### On the pressure required for a prescribed volume per atom of Si3GeO8 (P3)

The aim is to identify the pressure for which Si3GeO8 (P3) exhibits a volume per atom of 15.53 Å³ within 0.09 Å³. The calculations employ PBEsol as implemented in Quantum ESPRESSO. Runs could be performed exclusively at 0, 1.5, 3 and 6 GPa, and no intermediate settings were considered.

An initial calculation at 0 GPa yields 16.22 Å³. The value obtained so far is too high. Since pressure lowers the volume per atom, the next run used 1.5 GPa, which gave 15.58 Å³. The value thus meets the target of 15.53 Å³ within the stated tolerance, and the search ends here after two runs.